Which of the crystals that contain zinc has the wanted maximum zone-centre phonon frequency without LO shift?

The aim here is to find, among 13 crystals that contain zinc, one with a maximum zone-centre phonon frequency without LO shift of 474.2 cm⁻¹ to within 10.0 cm⁻¹. Each candidate is calculated in turn using MACE-MPA-0 in MACE. For guidance, the table below gives the known mean atomic mass of every candidate.

| candidate | mean atomic mass (u) |
|---|---|
| ZnCu3O4 (Imm2) | 40.0 |
| Ca2Zn3O5 (R3m) | 35.6 |
| MgZnSe2 (Pmc2_1) | 61.9 |
| CaZnO2 (Pmmn) | 34.4 |
| Zn3GaAu3Sb (R3m) | 122.3 |
| ZrZnAgC2 (I-4m2) | 57.7 |
| Zn3BiP (Pmm2) | 87.2 |
| ZnBeSn2As4 (I-42m) | 76.4 |
| HfTaZnRe (F-43m) | 152.8 |
| TaZn2 (cubic Laves) | 103.9 |
| Mn3Zn4W (P4/mmm) | 76.3 |
| BaCaZn2Ge2 (P-6m2) | 75.6 |
| Zn4Cd2Te3S3 (Cm) | 80.4 |

The choice is guided by earlier results for crystals that contain zinc: those whose mean atomic mass is higher mostly have a maximum zone-centre phonon frequency without LO shift that is lower.

First up is Zn3GaAu3Sb, which gives 174.6 cm⁻¹.

With the result below the target, we try ZrZnAgC2, whose mean atomic mass of 57.7 u is lower. Its result is 475.7 cm⁻¹.

That makes it the crystal the search was after, and it ends after two runs.